**Finding the pressure that gives Bi2Te2S (R3m) a target volume per atom**

At which pressure does the volume per atom of Bi2Te2S (R3m) reach 28.7 Å³, within 0.1 Å³? Calculations with SevenNet-l3i5+D3(BJ) in SevenNet answer this. Calculations are available only at the following settings: 0, 1.5, 3 and 4.5 GPa.

Starting at 0 GPa, the run gives 30.1 Å³. The value so far is too high. Since pressure lowers the volume per atom, the next run moves to 3 GPa, which gives 28.6 Å³. The search is complete, since the result now meets the target of 28.7 Å³ within the tolerance. It used two runs. Interpolating between the runs puts the exact value of 28.7 Å³ at about 2.80 GPa.